We want a crystal with an electron affinity of 1.278 eV, give or take 0.100 eV, from a set of 8 films with (11-20) faces. Each candidate gets its own vdW-DF-cx calculation in SIESTA 5.4.2. Earlier calculations give the band gap for each candidate:

\begin{tabular}{lrrr}
\hline
candidate & crystal structure & film & band gap (eV) \\
\hline
SrCd2SbP(11-20) & P3m1 & 4.5 Å & 1.18 \\
LiCl(11-20) & wurtzite & 5.9 Å & 5.98 \\
InCuO2(11-20) & R3m & 3.5 Å & 0.64 \\
Al2CuAgO4(11-20) & P-6m2 & 7.3 Å & 1.11 \\
LiAgCl2(11-20) & R3m & 6.0 Å & 3.03 \\
KCaCO3F(11-20) & P-6m2 & 10.3 Å & 4.38 \\
InGaZnO4(11-20) & R3m & 6.6 Å & 1.56 \\
GaInTe2(11-20) & R-3m & 4.3 Å & 0.66 \\
\hline
\end{tabular}

Earlier results for films with (11-20) faces show that those with a larger band gap mostly have a smaller electron affinity. We use this to choose the next candidate.

For LiAgCl2(11-20), the first candidate, the calculation gives 3.544 eV.

Since the result is too high, we turn to LiCl(11-20), which has a larger band gap (5.98 eV). It gives 1.345 eV.

Found it after two runs. The search ends.